Finding the biaxial strain in the (111) plane that gives CoSi2 (fluorite) a target mean nearest-neighbour distance

The question here is at which biaxial strain in the (111) plane the mean nearest-neighbour distance of CoSi2 (fluorite) reaches 2.281 Å, within 0.001 Å, and we answer it with PBEsol calculations in Quantum ESPRESSO 7.5. Runs are only possible at the following settings: -2.25, -1.5, -0.75 and 0 %.

The search begins at 0 %, where the value is 2.300 Å. Our current value is too high. Physics points the way here: stretching a crystal usually moves its atoms apart. Following that, we moved to -1.5 % and obtained 2.281 Å. The result is within the tolerance, which completes the search after two runs.